Finding the biaxial strain in the (0001) plane at which Al3Pt2 (P-3m1) has the desired strain normal to the plane

Runs with PBEsol in VASP were used to locate the biaxial strain in the (0001) plane at which the strain normal to the plane of Al3Pt2 (P-3m1) equals -1.6 % to within 0.2 %. Calculations can only be done at -3, -1.5, +1.5 and +3 %.

I started at +1.5 %, which gives -0.9 %. So far the value is too high. The next setting follows from the fact that a crystal that is stretched in a plane usually gets thinner across it, which points to +3 %. Its result is -1.7 %. That result is within the tolerance of the target, which ends the search. Between the calculated points, -1.6 % would be hit at about +2.81 %.